## Which strain along [001] under uniaxial stress gives MgZn3O4 (P-43m) the transverse strain we want

I ran rigid-ion Morse in LAMMPS 22 Jul 2025 to find the strain along [001] under uniaxial stress at which MgZn3O4 (P-43m) reaches a transverse strain of 1.4 %. The tolerance was 0.1 %. I can only run it at -3, -1.5, +1.5 and +3 %.

The first run, at -1.5 %, gives 0.7 %. The current value is too low. The relevant fact here is that a crystal that is stretched in one direction usually shrinks across it. Following it, the next setting is -3 %. That run gives 1.4 %. That result meets the target within the tolerance. No further runs are needed.